Which of 14 crystals that contain boron has a maximum zone-centre phonon frequency without LO shift of 966.26 cm⁻¹, give or take 30.00 cm⁻¹? To answer this, we calculate the maximum zone-centre phonon frequency without LO shift of one candidate after another, using rVV10 in the unnamed plane-wave code.

From earlier calculations we know the bulk modulus of each candidate, and these values are collected in the table that follows.

<table>
<tr><th>candidate</th><th>structure</th><th>bulk modulus (GPa)</th></tr>
<tr><td>AgBP2S6</td><td>C2</td><td>25</td></tr>
<tr><td>InBPN</td><td>P-6m2</td><td>64</td></tr>
<tr><td>B2PN</td><td>P-6m2</td><td>88</td></tr>
<tr><td>B6AsN5</td><td>R32</td><td>111</td></tr>
<tr><td>B2PN</td><td>C2/m</td><td>90</td></tr>
<tr><td>B3PN2</td><td>P6_3/mmc</td><td>97</td></tr>
<tr><td>AlGa2B2N5</td><td>Imm2</td><td>224</td></tr>
<tr><td>BN</td><td>wurtzite</td><td>362</td></tr>
<tr><td>BN</td><td>P6_3/mmc</td><td>135</td></tr>
<tr><td>B3AsN2</td><td>P6_3/mmc</td><td>90</td></tr>
<tr><td>B6PN5</td><td>R32</td><td>115</td></tr>
<tr><td>BP</td><td>P6_3/mmc</td><td>69</td></tr>
<tr><td>BN</td><td>P-6m2</td><td>136</td></tr>
<tr><td>GaBP2</td><td>P-6m2</td><td>50</td></tr>
</table>

Earlier results for crystals that contain boron show that those with a higher bulk modulus mostly have a higher maximum zone-centre phonon frequency without LO shift, and we use this to guide the choice of candidates.

We begin the search with B2PN (C2/m), obtaining a maximum zone-centre phonon frequency without LO shift of 1216.28 cm⁻¹. Since we are above the target, the next candidate should have a lower bulk modulus. We choose AgBP2S6, whose bulk modulus is 25 GPa, and get 624.72 cm⁻¹. A straight line through the last two results puts the target at a bulk modulus of about 63 GPa. Nearest remaining: InBPN (64 GPa), which gives 718.09 cm⁻¹. Since we are below the target, the next candidate should have a higher bulk modulus. We choose B2PN (P-6m2), whose bulk modulus is 88 GPa, and get 1322.18 cm⁻¹. From the last two results, a linear estimate gives a bulk modulus of roughly 74 GPa. Among the candidates left, BP is nearest with 69 GPa. The result is 953.14 cm⁻¹. This matches the target of 966.26 cm⁻¹, so the search stops after five runs.